# Search over share of Sn replaced by Si for the mean nearest-neighbour distance of Sn (I4_1/amd)

At which share of Sn replaced by Si does the mean nearest-neighbour distance of Sn (I4_1/amd) reach 2.866 Å, within 0.030 Å? Calculations with LDA in SIESTA 5.4.2 answer this. The data set covers 0, 12.5, 50, 75 and 100 % and no other settings.

The first run, at 0 %, gives 3.018 Å. At the end setting of the first run, the value was too high. So the search can only move one way. 12.5 % comes next, with a result of 2.861 Å. This is close enough to 2.866 Å. The search is complete.